This search aims to find the strain along [100] under uniaxial stress at which PbCl2 (Pnma) attains a uniaxial stress of -0.402 GPa, to within 0.050 GPa, using r2SCAN calculations in the unnamed code. Runs were possible at -1.6, -0.8, +0.8 and +1.6 % and at no other settings, which limits the question to these points.

The first run, at -0.8 %, gives -0.245 GPa. The value so far was too high. Because more stretching needs more tensile stress, the next run used -1.6 %, which gave -0.489 GPa. The target of -0.402 GPa falls between the results for -1.6 % and -0.8 %, and since no setting lies between these two, the search stops here without success. Of the pair, -1.6 % comes closest, at -0.489 GPa. A linear estimate between the two gives about -1.31 %.